Target: cohesive energy of 2.42 eV/atom (tolerance 0.06 eV/atom). Candidates: 10 crystals that contain zinc. Method: RPA@HF, VASP, one candidate per run. Before the property calculations, each structure was relaxed with HSE06. Known values of mean atomic mass for all candidates:

```
candidate  structure  mean atomic mass (u)
MgZnO2          P3m1                    30
ZnO         wurtzite                    41
ZnS         wurtzite                    49
ZnSiP2         P-4m2                    39
MgZnC2N4        P2/m                    21
ZnAlSbSe         R3m                    73
ZnInAsTe         R3m                    96
ZnAlAsSe         R3m                    62
MgZnS2          P3m1                    38
ZnCN2           R-3m                    26
```

Among crystals that contain zinc, a higher mean atomic mass has mostly gone with a lower cohesive energy in earlier results, and the search uses this.

The search starts with ZnS, which gives 2.95 eV/atom. This is too high, so a crystal with a higher mean atomic mass is next: ZnAlSbSe, with 73 u. It gives 2.84 eV/atom. The value is too high. ZnInAsTe, whose mean atomic mass is higher at 96 u, is calculated next and gives 2.44 eV/atom. This crystal fits the search, which ends after three runs.